Runs with PBEsol in GPAW 26.7.0 determine at which share of Te replaced by O the volume per atom of ZnTe (zinc blende) comes to 19.517 Å³, within 2.000 Å³. The settings open to calculation are 0, 25, 75 and 100 %, and no others.

Starting at 100 % gives 11.784 Å³. The result of the first run, made at an end of the range, is too low. Only settings on one side are left, and 75 % comes next, giving 14.948 Å³. A linear estimate through the last two results gives about 39 %. Nearest available is 25 %: 22.919 Å³. Between the neighbouring settings 25 % and 75 % the result passes 19.517 Å³ without either coming within the tolerance. The nearest result is 22.919 Å³, for 25 %. A straight line between the two gives the target at about 46 %.

The table below gives every run in order of execution.

<table>
<tr><th>share replaced (%)</th><th>volume per atom (Å³)</th></tr>
<tr><td>100</td><td>11.784</td></tr>
<tr><td>75</td><td>14.948</td></tr>
<tr><td>25</td><td>22.919</td></tr>
</table>